The task is to find the pressure giving Rh (fcc) a density of states near the Fermi level of 1.365 states/eV per atom, to within 0.006 states/eV per atom. Runs are done with PBE+SOC in SIESTA 5.4.2. Only the settings 0, 5, 10 and 15 GPa are available for runs.

Starting at 0 GPa gives 1.404 states/eV per atom.

Result of the first run: too high, at the end of the range of settings. The search therefore continues on the one remaining side, with 10 GPa, which gives 1.316 states/eV per atom.

By a straight line through the last two points, the target lies near 4.4 GPa. At 5 GPa, the closest available, the result is 1.362 states/eV per atom.

This is close enough to the target, and the search ends after three runs.